We have 14 crystals that contain sulfur and want one with a maximum zone-centre phonon frequency without LO shift of 249.4 cm⁻¹, give or take 9.0 cm⁻¹. The maximum zone-centre phonon frequency without LO shift is calculated with PBE, using VASP 6.6.1, for one crystal at a time.

Earlier calculations provide the volume per atom for all candidates, listed here.

```
candidate          volume per atom (Å³)
Cd2HgSe2S (I-4m2)                28.851
CdHg3SeS3 (Amm2)                 27.705
LiBiS3 (R-3c)                    23.157
CaS (P6_3/mmc)                   28.415
Zn6Te2Se3S (P3m1)                24.930
KNbAg2S4 (I-42m)                 25.990
YCuSO (Pmm2)                     17.390
ScCuS2 (P3m1)                    18.395
K4SnS4 (P-43m)                   31.637
Zn2CdTeS2 (Imm2)                 24.948
Pb6Se5S (C2/m)                   29.566
MgHgS2 (P3m1)                    24.968
BaCSNCl (P2_1/m)                 24.273
Zn4CdTe2S3 (R3m)                 24.983
```

For crystals that contain sulfur, earlier results give a useful rule: the volume per atom and the maximum zone-centre phonon frequency without LO shift mostly move in opposite directions, so a larger volume per atom points to a lower maximum zone-centre phonon frequency without LO shift. We let this guide the search. The first candidate is Zn6Te2Se3S, and its maximum zone-centre phonon frequency without LO shift comes out as 299.8 cm⁻¹. The result is above the target, so the next candidate should have a larger volume per atom. We take Zn4CdTe2S3, whose volume per atom is 24.983 Å³, and get 315.1 cm⁻¹. Here the rule of thumb fails: Zn4CdTe2S3 takes us further from the target. The volume per atom alone does not decide the result, but we continue. To bring the result down, we pick a crystal with a larger volume per atom, namely KNbAg2S4 at 25.990 Å³. The calculation gives 401.4 cm⁻¹. The result for KNbAg2S4 moved away from the target, against the rule of thumb. So volume per atom is not all that counts, and we carry on with the search. To bring the result down, we pick a crystal with a larger volume per atom, namely CdHg3SeS3 at 27.705 Å³. The calculation gives 260.7 cm⁻¹. Fitting a straight line through the last two points, we aim for a volume per atom of about 27.843 Å³. That leads us to CaS (28.415 Å³), which gives 253.4 cm⁻¹. This crystal is the one we were looking for, since its result lies within the tolerance of the target.